To pin down the biaxial strain in the (010) plane at which SrNb2C2 (P2/m) had a volume per atom of 16.580 Å³, within 0.040 Å³, a series of PBEsol runs was made in Quantum ESPRESSO 7.5. Only a fixed set of settings was available for the simulations: -2, -1, 0, +1 and +2 %.

Starting at -1 %, the calculation returned 16.785 Å³.

With the current value too high, the search drew on a basic fact: stretching a crystal usually gives it more volume. Following it, the next run was made at -2 % and gave 16.555 Å³.

This matched 16.580 Å³ closely enough, and the search was complete.

An interpolation between the runs put the exact value of 16.580 Å³ at about -1.89 %.